### Solution: choosing the share of Ga replaced by Al that gives GaInN2 (Cm) its wanted mean nearest-neighbour distance

The task is to find the share of Ga replaced by Al at which GaInN2 (Cm) has a mean nearest-neighbour distance of 1.9709 Å, within 0.0020 Å. The runs use PET-MAD-S 1.6+D3(BJ) in UPET. Runs can be done only at 0, 33.3, 66.7 and 100 %.

Run one is made at 100 % and gives 1.9658 Å. Result of the first run: too low, at an extreme setting. That leaves the settings on one side only. Next: 33.3 %, which gives 1.9885 Å. Since the target falls between the values at 33.3 % and 100 %, 66.7 % is tried, giving 1.9707 Å. Here the result meets the target of 1.9709 Å within the tolerance, and the search is finished.